# A crystal with the wanted band gap among crystals that contain selenium

To find a band gap of 1.16 eV within 0.06 eV among 14 crystals that contain selenium, we calculated the candidates one at a time with PBE in SIESTA 5.4.2. The structures used here come from an earlier relaxation with r2SCAN.

The candidates and their known values of mean atomic mass are listed below.

| candidate | structure | mean atomic mass (u) |
|---|---|---|
| MgCd3HgSe5 | Cm | 96 |
| Li4SeSO8 | P-1 | 19 |
| K5NaSe3 | P-62m | 51 |
| Cu2ZnSnSe4 | I-42m | 78 |
| PbSe | rock salt | 143 |
| K2SeBr6 | Fm-3m | 71 |
| Rb5NaSe3 | P-62m | 76 |
| TaNbSe5 | Pmm2 | 96 |
| Zn2TeSe | Pm | 84 |
| MnCd3Se4 | Pmm2 | 89 |
| SnPbSe2 | R-3m | 121 |
| RbBSe3 | P2_1/c | 67 |
| Ge8Te3Se2S3 | C2/m | 76 |
| GeSnSb2Te4Se | Cm | 114 |

In earlier results for crystals that contain selenium, the ones with a higher mean atomic mass have mostly had a smaller band gap. We use this to pick the next candidate.

First up is TaNbSe5. Its band gap comes out at 0.57 eV. Too low. We move to a lower mean atomic mass and try Cu2ZnSnSe4 (78 u), which gives 0.00 eV. Against the rule of thumb, Cu2ZnSnSe4 moved the result away from the target. The mean atomic mass clearly isn't the whole story, so the search goes on. Since that is too low, we pick K5NaSe3, whose mean atomic mass is lower at 51 u. Its result is 1.17 eV. That matches the target of 1.16 eV, so the search ends here.